# The thickness of a film with (110) faces at which ZrN (rock salt) reaches a chosen surface energy

Using PBE in CP2K, we calculate the surface energy of ZrN (rock salt) at several values of the thickness of a film with (110) faces until it reaches 2.54 J/m², within 0.01 J/m². Calculations are available only at 4.8, 6.4, 8.1 and 9.7 Å, so the answer has to be chosen from among these settings.

The first run, at 4.8 Å, gives 2.69 J/m². We started at one end of the available settings, and the value there is too high. Only the settings on the opposite side can help, so the next run uses 6.4 Å and yields 2.66 J/m². This moved towards the target but fell short, so we go further, to 9.7 Å, and obtain 2.54 J/m². That is close enough to the target, and the search is complete after three runs.

Taken together, the runs described so far are these, listed in the order in which they were performed:

```
thickness (Å)  surface energy (J/m²)
4.8                             2.69
6.4                             2.66
9.7                             2.54
```